**Setting the volume per atom of LaNiBN (P4/nmm) by biaxial strain in the (110) plane**

At which biaxial strain in the (110) plane does the volume per atom of LaNiBN (P4/nmm) come to 13.03 Å³, within 0.02 Å³? Calculations with PBEsol in VASP answer this. The accessible settings are limited to 0, +0.8, +1.6 and +2.4 %.

Starting at +1.6 %, the calculation gives 12.89 Å³.

Status: too low. Because stretching a crystal usually gives it more volume, the search moves to +2.4 %, which yields 13.03 Å³. The target of 13.03 Å³ is met within tolerance, and the search stops here.